# Finding a target refractive index among crystals of four elements

Among 11 crystals of four elements, which one has a refractive index of 2.68 to within 0.03? We calculate the refractive index with r2SCAN in the unnamed plane-wave code, taking one candidate at a time. As a starting point, earlier calculations supply the band gap of each candidate, summarised below.

| candidate | band gap (eV) |
|---|---|
| Mg2Ge2AsP3 (C2) | 1.662 |
| GaCd2AgS4 (I-42m) | 1.452 |
| MgZnTeSe (Cc) | 2.372 |
| Sr2LaNbO6 (Fm-3m) | 3.621 |
| Zn3Be2SeS4 (R3m) | 2.689 |
| MgCdSi2As4 (I-4) | 1.607 |
| CsKNb2O6 (R3m) | 3.232 |
| Na2TaNbO6 (R-3) | 2.816 |
| ZnCdSeS (Pmm2) | 1.462 |
| Be2Cd2Te3Se (C2) | 2.016 |
| ZrTi3N4O2 (Amm2) | 1.061 |

We know from earlier results that, within crystals of four elements, a larger band gap usually comes with a lower refractive index, and we let this guide the choice.

Starting with Mg2Ge2AsP3, we obtain a refractive index of 2.96. This is too high, so the next candidate should have a larger band gap. We take MgZnTeSe, with a band gap of 2.372 eV, and obtain 2.40. Drawing a straight line through the last two results, we expect the target near a band gap of 2.017 eV. The closest remaining candidate is Be2Cd2Te3Se (2.016 eV), which yields 2.67. Since the result falls within the tolerance, the search ends with this crystal.